Among 9 nitrogen interstitials we look for a crystal whose defect formation energy is 2.9 eV to within 0.3 eV. Each candidate is calculated separately with PBEsol, using Quantum ESPRESSO 7.5. Earlier calculations give the following values of maximum shift of a host atom for the candidates.

```
candidate  crystal structure                            defect  max. shift of a host atom (Å)
InAlN2                  P3m1  N interstitial, cell of 37 atoms                            0.7
SrPd2            cubic Laves  N interstitial, cell of 25 atoms                            0.3
Ti3Al               P6_3/mmc  N interstitial, cell of 25 atoms                            0.1
IrSi2               fluorite  N interstitial, cell of 49 atoms                            0.6
In2PN                   P3m1  N interstitial, cell of 37 atoms                            0.5
Zr3N2                   R-3c  N interstitial, cell of 31 atoms                            0.1
Mg3NF3                 Pm-3m  N interstitial, cell of 29 atoms                            0.7
WMo3N4                 P-6m2  N interstitial, cell of 33 atoms                            0.5
ZrTiN2                  R-3m  N interstitial, cell of 29 atoms                            0.7
```

Among nitrogen interstitials, earlier results show a common trend: the larger the maximum shift of a host atom, the higher the defect formation energy, in most cases. This trend directs the search.

For the N interstitial in SrPd2, chosen first, the result is 1.3 eV.

This is too low, so a crystal with a larger maximum shift of a host atom is taken next: the N interstitial in WMo3N4, with 0.5 Å. It gives 3.0 eV.

Since this value is within the tolerance of the target, the crystal is the one sought, found after two runs.